Here we're looking for the biaxial strain in the (111) plane that gives GaCo (CsCl type) a volume per atom of 11.49 Å³, within 0.02 Å³. The calculations are done with r2SCAN in VASP 6.6.1. We can only run it at -1.5, -0.75, 0, +0.75 and +1.5 %, so those are the settings to pick from.

First try: −1.5 %, which gives 11.28 Å³. We know that stretching a crystal usually gives it more volume. With the current value too low, the sensible next step is −0.75 %, and that gives 11.39 Å³. From a straight line through the last two runs, the target should be around −0.07 %. We run at 0 %, the nearest available setting, and get 11.50 Å³. That lands inside the tolerance around the target of 11.49 Å³, so we stop.